Which of the 12 crystals that contain tantalum has a formation energy of -1.1812 eV/atom, within 0.1000 eV/atom? To answer this, candidates were calculated one after another with PBE in VASP.

Prior calculations have established the mean nearest-neighbour distance of all the candidates, and we summarise them as follows.

```
candidate,mean nearest-neighbour distance (Å)
TaVIn2O8 (Amm2),1.845
TaNbN2 (P-62m),2.236
TaMoN (P4/nmm),2.194
Ta2Nb2MoC5 (Imm2),2.220
Li4Ta3NbGe4O20 (Pm),1.820
Y2TaNbO8 (P-4m2),2.026
Ta5NbC2N4 (Cm),2.101
Ta2Ag3W3 (R-3m),2.805
Ta3Nb3C5N (C2),2.140
ZrTaMo (Cmmm),2.720
Ta2WMoSi8 (C222),2.533
TiTaGe2 (Pmmm),2.796
```

The selection relied on a trend seen in earlier results for crystals that contain tantalum, in which a larger mean nearest-neighbour distance usually accompanies a higher formation energy. We began with Y2TaNbO8, for which the formation energy was calculated to be -3.1728 eV/atom. With the result below the target, the search moved to Ta2WMoSi8, whose mean nearest-neighbour distance is larger at 2.533 Å, and obtained -0.3541 eV/atom. The result lies above the target. The next candidate, TaNbN2, has a smaller mean nearest-neighbour distance (2.236 Å) and gave -1.1657 eV/atom. This crystal thus satisfies the target of -1.1812 eV/atom and concludes the search.